The search concerns Cu3Ge (P-6m2): which biaxial strain in the (0001) plane gives a density of 8.641 g/cm³, within 0.020 g/cm³? It is carried out with PBEsol in VASP. Calculations are possible at -1.5, -0.75, 0, +0.75 and +1.5 % and at no other setting.

First, -1.5 % is tried, giving 8.726 g/cm³. So far the result is too high. It is known that stretching a crystal usually lowers its density. The next setting was therefore -0.75 %, which gave 8.644 g/cm³. The target is reached within the tolerance, and the search is stopped.